For Hf3TiS8 (I-42m), the lattice parameter c should come to 12.773 Å, within 0.030 Å. Calculations with CHGNet 0.3.0 in the chgnet package determine the pressure needed. Calculations are available only at the following settings: 0, 3, 6 and 9 GPa.

A first calculation at 0 GPa yields 12.969 Å.

The value so far is too high. Since pressure usually shortens the lattice parameters, the next run moves to 6 GPa, which gives 12.845 Å.

A straight line through the last two runs reaches the target at about 9.5 GPa. The nearest available setting is 9 GPa, which gives 12.720 Å.

Between the neighbouring settings 6 GPa and 9 GPa the result passes the target value of 12.773 Å, but neither lies within the tolerance. The best available setting is 9 GPa, which gives 12.720 Å. Interpolating linearly puts the target at about 7.7 GPa.